The question is which of 14 point defects in crystals that contain oxygen has a change in volume per atom of 3.371 %, within 0.300 %. The change in volume per atom is calculated with MACE-MPA-0 in MACE, for one candidate at a time. The table below lists the distance to the site's neighbours of each candidate. These values come from earlier calculations.

```
candidate	crystal structure	defect	mean distance to neighbours (Å)
In2PO5	P-1	As-doped, cell of 32 atoms	2.269
MgZnO2	P3m1	16.7% Ag	2.221
Mg4Zn3O7	R-3m	11.1% Al	1.961
BaSr3Cu2O6	C2	25% Li	2.103
Mg2Zn3O5	R3m	11.1% Mn	2.076
SiGeN2O	Cm	25% Bi	2.232
SnO2	P4_2/mnm	Cl-doped, cell of 24 atoms	2.473
ZrHfGe2O8	I-4	Si-doped, cell of 24 atoms	1.683
GaInCu2O4	P-3m1	Pt-doped, cell of 32 atoms	1.982
NaLiNb2O6	R3	Ru-doped, cell of 40 atoms	1.911
HfO2	P2_1/c	Cu-doped, cell of 24 atoms	2.175
Ca4P2O	I4/mmm	N-doped, cell of 35 atoms	2.274
HfSiO4	I4_1/amd	Bi-doped, cell of 36 atoms	2.325
TiTaO4	I4_1md	Co-doped, cell of 36 atoms	2.116
```

For point defects in crystals that contain oxygen, a larger distance to the site's neighbours mostly goes with a larger change in volume per atom. The search uses this as a guide.

As-doped In2PO5 is the first candidate. Its change in volume per atom is 5.521 %.

This is too high. So the next candidate should have a smaller distance to the site's neighbours. It is Mg2Zn3O5 with 11.1% Mn, with a distance to the site's neighbours of 2.076 Å. It gives 0.923 %.

On a straight line through the last two points, the target lies at a distance to the site's neighbours of about 2.179 Å. Cu-doped HfO2, with 2.175 Å, is nearest among those left. Its result is -1.001 %.

The result for Cu-doped HfO2 moved away from the target. This goes against the rule of thumb. So the distance to the site's neighbours is not all that counts. The search goes on. Since the result is too low, the next candidate has a larger distance to the site's neighbours. This is SiGeN2O with 25% Bi, at 2.232 Å, and it gives 3.518 %.

That matches the target. No further crystal needs to be checked.